For Sn6SeS5 (Amm2), the aim is to find the biaxial strain in the (001) plane at which the volume per atom becomes 24.2 Å³, within 0.1 Å³. This was done with rev-vdW-DF2, using VASP. Keep in mind that we can run it at -3, -2, -1 and 0 %, and at no other setting.

The first setting tried was 0 %, and it gave 24.6 Å³. Up to now the value is too high. It is known that stretching a crystal usually gives it more volume. Following that, the search moves on to -1 %, where the result is 24.2 Å³. That meets the target within the tolerance, so there was no need to go further. In all, the search used two runs.